### The biaxial strain in the (0001) plane at which TaSi2C3 (P3m1) reaches a target density

The density of TaSi2C3 (P3m1) is to be brought to 6.480 g/cm³, within 0.010 g/cm³, by adjusting the biaxial strain in the (0001) plane. Each setting is calculated with PET-OMat-S using UPET. Calculations are available only at the following settings: -1, -0.5, 0, +0.5 and +1 %.

The first setting tried is +0.5 %, and the value there is 6.386 g/cm³.

As the result to date is too low, and because stretching a crystal usually lowers its density, the search moves to −0.5 %. This gives 6.485 g/cm³.

This value is acceptable, being within the tolerance, and the search concludes with two runs in all.

An interpolation between the runs places exactly 6.480 g/cm³ at about −0.449 %.